At what strain along [0001] under uniaxial stress does the volume per atom of WMoTe4 (P-6m2) reach 23.539 Å³, to within 0.030 Å³? We answer this with calculations using PBE+D3(BJ) in VASP 6.6.1. Only the settings -3.6, -2.4, -1.2 and 0 % are open to calculation, and no values in between can be tried.

The first run, at −1.2 %, gives 23.974 Å³. So far the value is too high. Physics gives a clear hint here: stretching a crystal usually gives it more volume. Following that hint, we move to −2.4 % and obtain 23.755 Å³. Drawing a straight line through the last two results, we expect the target at roughly −3.6 %. We run at −3.6 %, the closest available setting, and obtain 23.549 Å³. This meets the tolerance, and no further runs are needed.